The task is set for B2AsP (P3m1). At which biaxial strain in the (0001) plane does its strain normal to the plane come to 0.205 %, within 0.030 %? Calculations with SCAN in GPAW are used to answer this. No settings other than -2.4, -1.2, +1.2 and +2.4 % can be used for the runs.

A first run at -2.4 % gives 0.305 %. -1.2 % is chosen next. The reason is that the current value is too high and a crystal that is stretched in a plane usually gets thinner across it. The run at -1.2 % gives 0.144 %. No setting meets the tolerance. The target of 0.205 % lies between the results of -2.4 % and -1.2 %, which are neighbours among the available settings. Neither result is close enough. The nearest is obtained with -1.2 %, at 0.144 %. A straight line between the two results reaches the target at about -1.7 %.